**A crystal with the wanted surface energy, picked from films that contain aluminium**

Task: among 10 films that contain aluminium, find one with a surface energy of 1.01 J/m² to within 0.02 J/m². Candidates are calculated one after another with PET-MAD-S 1.6+D3(BJ) in UPET.

Earlier calculations give the mean nearest-neighbour distance for all candidates, collected in this table.

| candidate | crystal structure | film | mean nearest-neighbour distance (Å) |
|---|---|---|---|
| GaAlAs2(010) | Cm | 7.9 Å | 2.418 |
| Al4GeO8(001) | C2/m | 7.6 Å | 1.777 |
| Al2In2BAs5(010) | Cm | 7.9 Å | 2.323 |
| AlGa2InSb4(11-20) | P3m1 | 4.4 Å | 2.632 |
| AlIn4Sb2P3(11-20) | R3m | 6.4 Å | 2.529 |
| AlAs(110) | zinc blende | 10.1 Å | 2.430 |
| BaAl2Te4(100) | I422 | 16.9 Å | 2.758 |
| Al2GaP3(11-20) | P3m1 | 3.9 Å | 2.286 |
| AlInP2(11-20) | R3m | 6.0 Å | 2.377 |
| AlGa2Sb2As(100) | Imm2 | 8.6 Å | 2.541 |

The choice is guided by earlier results for films that contain aluminium, where a larger mean nearest-neighbour distance mostly came with a lower surface energy.

Starting with AlIn4Sb2P3(11-20): 0.75 J/m².

Below target. Next is AlInP2(11-20), with a smaller mean nearest-neighbour distance (2.377 Å). Result: 1.01 J/m².

That settles it: this is the crystal we were looking for.